# How the distance to the site's neighbours of CuSn (NiAs type) depends on share of Cu replaced by Au: status of the search

The aim of this search is the share of Cu replaced by Au that brings the distance to the site's neighbours of CuSn (NiAs type) to 2.7092 Å within 0.0020 Å. All runs use LDA in VASP 6.6.1. Runs are possible only at 0, 6.25, 12.5 and 25 %, so the answer has to come from these settings.

At 25 % I get 2.7516 Å.

Since the first value, taken at one end of the available settings, was too high, the remaining candidates all lie on a single side. Next comes 6.25 %, and it gives 2.7088 Å.

That is close enough to the target of 2.7092 Å, and the search ends here.